At which pressure does the band gap of HfSn3O8 (P-42m) come to 2.534 eV, within 0.009 eV? This is determined with r2SCAN in VASP. No settings other than 0, 2, 4 and 6 GPa were considered in the runs.

The first calculation, at 0 GPa, results in 2.462 eV.

Since the value at the extreme setting was already too low, the search is limited to the settings on one side. 2 GPa is tried next and gives 2.528 eV.

The target is thus met within the tolerance after two runs.